At which share of Se replaced by P would the density of states near the Fermi level of Ti2TaSe6 (sheet) come to 0.43 states/eV per atom, within 0.01 states/eV per atom? We answered this with LDA runs in SIESTA 5.4.2. The geometries used here came from an earlier relaxation with r2SCAN. The search was limited to the settings for which runs were possible, namely 0, 5.56, 8.33 and 16.67 %.

A first run at 8.33 % gave 0.41 states/eV per atom. Too low, with no direction known from one run: the next run was at 0 % and gave 0.50 states/eV per atom. A linear estimate from the last two runs put the target near 6.5 %, so we ran at 5.56 %, the closest setting available. It gave 0.43 states/eV per atom. It was within the tolerance, so the search stopped there.